The 14 crystals that contain aluminium are searched for a minimum direct gap of 6.47 eV, within 0.20 eV, by calculating one candidate at a time with mBJ in VASP. Geometries come from a prior relaxation with PBE.

The table gives the mean atomic mass, already known, for every candidate.

```
candidate,structure,mean atomic mass (u)
Al2GaIn3N6,Cm,46
YScAl2O6,I-42m,28
AlIn3As4,Amm2,84
AlN,rock salt,20
InAlN2,P3m1,42
GaAl3N4,Cm,26
Al3GaO6,R3,25
La2ScAlO6,P4/mmm,45
AlP,wurtzite,29
HfAl2PbO6,Imm2,54
Al3Ga3In2N8,Pm,39
Sc2Al2InN5,C2/m,33
Al2InAs2P,Imm2,58
ScTaAl2O7,Cmmm,36
```

In earlier results for crystals that contain aluminium, the minimum direct gap is mostly smaller where the mean atomic mass is higher. Candidates are chosen accordingly. The first candidate is ScTaAl2O7, with a minimum direct gap of 3.64 eV. Since the value is too low, the search moves to a lower mean atomic mass: AlN (20 u), giving 6.38 eV. With the result inside the tolerance of the target, this crystal is the one sought. The search took two runs.